We seek the biaxial strain in the (0001) plane at which the strain normal to the plane of WGe3Pb3O12 (R3) reaches -1.2 % within 0.1 %, using calculations with PET-OMat-S in UPET. Runs exist for -2, -1, +1 and +2 % and for no other setting.

A first run at +1 % gives -0.6 %. The current value is too high, and a crystal that is stretched in a plane usually gets thinner across it. Accordingly, +2 % is tried next and yields -1.2 %. The result matches the target of -1.2 % within tolerance, and no further runs are needed.